Search for a target effective electron mass among crystals of space group Imm2

We sought the crystal among 13 crystals of space group Imm2 whose effective electron mass is 0.316 mₑ, within 0.030 mₑ. The effective electron mass was calculated for one candidate at a time with mBJ in VASP. The calculations used structures that had previously been relaxed with PBEsol. For each candidate, the minimum direct gap has been calculated previously. The values are collected below.

```
candidate  minimum direct gap (eV)
Mg2CdSnO4                    2.809
BaSrHf2O6                    5.460
BaSrTi2O6                    2.917
AlGaIn2O6                    4.476
CdHg2Se3                     0.638
In2BAsP2                     1.324
Mg2Zn3O5                     3.210
Al5B2P7                      1.652
Si2SnPbO8                    2.468
YScGaN3                      2.531
GaIn2AsP2                    1.554
LaScAl2O6                    4.776
ScAl2InO6                    4.343
```

Among crystals of space group Imm2, a larger minimum direct gap mostly goes with a larger effective electron mass, according to earlier results. We use this to guide the search.

1. The first calculation, for YScGaN3, gave 0.466 mₑ.
2. To lower the result, the next candidate needed a smaller minimum direct gap. Si2SnPbO8, with 2.468 eV, gave 0.303 mₑ.

It is therefore the crystal that was looked for. The search required two runs.